Which of 9 crystals that contain magnesium has a bulk modulus of 155.37 GPa, within 4.00 GPa? I calculated the bulk modulus for one candidate at a time, using PET-OMAD-S in UPET.

The mean nearest-neighbour distance for each candidate, from earlier calculations:

| candidate | mean nearest-neighbour distance (Å) |
|---|---|
| Mg2CdSbCl3 (P4/mmm) | 2.72 |
| Mg3Bi2 (P-3m1) | 2.96 |
| Mg3PN (Pnma) | 2.21 |
| Mg2HgO3 (I4/mmm) | 2.12 |
| Mg3ZnSn2O8 (R-3m) | 2.01 |
| Mg5TeSe4 (I-4m2) | 2.60 |
| MgCd2S3 (Imm2) | 2.47 |
| Mg2Al3InS8 (R-3m) | 2.44 |
| MgCd4SeS4 (I-4m2) | 2.51 |

Earlier results for crystals that contain magnesium point to a rule that holds for most of them: a larger mean nearest-neighbour distance goes with a lower bulk modulus. The candidates were picked on that basis. The first candidate is Mg3PN, with a bulk modulus of 92.04 GPa. The result is below the target, so I took Mg3ZnSn2O8, with a smaller mean nearest-neighbour distance of 2.01 Å. It gives 154.16 GPa. This crystal is the one being sought, so the search ends after two runs.